We searched among 11 iron-doped crystals for one with a substitution energy of 0.74 eV, within 0.10 eV, calculating the substitution energy with r2SCAN in VASP 6.6.1 for one candidate at a time. The following table gives, for each candidate, the distance to the site's neighbours known from earlier calculations.

\begin{tabular}{lrrr}
\hline
candidate & crystal structure & defect & mean distance to neighbours (Å) \\
\hline
CoNiSi4 & Pmmn & Fe-doped, cell of 24 atoms & 2.2906 \\
MnF2 & P4\_2/mnm & Fe-doped, cell of 24 atoms & 2.0833 \\
AlN & rock salt & Fe-doped, cell of 32 atoms & 2.0768 \\
RuB2 & Pmmn & Fe-doped, cell of 24 atoms & 2.1263 \\
Al4CoPtRu2 & P4/mmm & Fe-doped, cell of 32 atoms & 2.5572 \\
PtIrMo6 & Pm-3 & Fe-doped, cell of 32 atoms & 2.7394 \\
NbCr2 & cubic Laves & Fe-doped, cell of 24 atoms & 2.4383 \\
CsRbSnI6 & F-43m & Fe-doped, cell of 36 atoms & 2.7678 \\
Sr2MnO4 & I4/mmm & Fe-doped, cell of 28 atoms & 1.9268 \\
Mg3CuO4 & Pm-3m & Fe-doped, cell of 32 atoms & 2.0841 \\
BaAg2SnS4 & I222 & Fe-doped, cell of 32 atoms & 2.2883 \\
\hline
\end{tabular}

Since earlier results for iron-doped crystals show that a lower substitution energy is mostly found where the distance to the site's neighbours is larger, the search was directed accordingly.

We began with Fe-doped Mg3CuO4, for which the calculation yields 3.33 eV. This is above the target, so we turned to a crystal with a larger distance to the site's neighbours, namely Fe-doped PtIrMo6 (2.7394 Å), which gives 0.46 eV. This is below the target, so we turned to a crystal with a smaller distance to the site's neighbours, namely Fe-doped Al4CoPtRu2 (2.5572 Å), which gives 0.60 eV. Going by a linear estimate through the last two results, the target lies at a distance to the site's neighbours near 2.3750 Å. Among the remaining crystals, Fe-doped NbCr2 is closest with 2.4383 Å, and it gives 0.28 eV. Unexpectedly in light of the rule of thumb, Fe-doped NbCr2 brings the value further from the target, implying that more than the distance to the site's neighbours is involved. We then continued the search. As the value lies below the target, the search continued with Fe-doped CoNiSi4, which has a smaller distance to the site's neighbours of 2.2906 Å and gives 0.74 eV. The crystal thus meets the target of 0.74 eV within the tolerance and is the one the search was aimed at.